For WSeS (P-3m1), the strain along [1-100] under uniaxial stress giving a mean nearest-neighbour distance of 2.4586 Å, to within 0.0005 Å, was sought through a series of calculations with GFN1-xTB in tblite. Only the settings -1.2, 0, +1.2 and +2.4 % were open to calculation.

Starting at 0 %, the calculation returned 2.4667 Å. The result up to this point was too high. Because stretching a crystal usually moves its atoms apart, the setting was changed to -1.2 %. This gave 2.4583 Å. This lay within the tolerance, and no further settings were tried.